# How the density of states near the Fermi level of Ta3CN2 (Amm2) responds to thickness of a film with (010) faces

We seek the thickness of a film with (010) faces for which the density of states near the Fermi level of Ta3CN2 (Amm2) equals 1.001 states/eV per atom within 0.030 states/eV per atom. The calculations are done with PBEsol using Quantum ESPRESSO 7.5. The set of possible settings was limited to 4.6, 9.2, 13.7 and 18.3 Å.

Run one is at 9.2 Å, with a result of 0.487 states/eV per atom. This is too low. One run does not show which direction to go, so a second run is made at 4.6 Å. It gives 0.993 states/eV per atom. This is close enough to the target value of 1.001 states/eV per atom. The search therefore ends.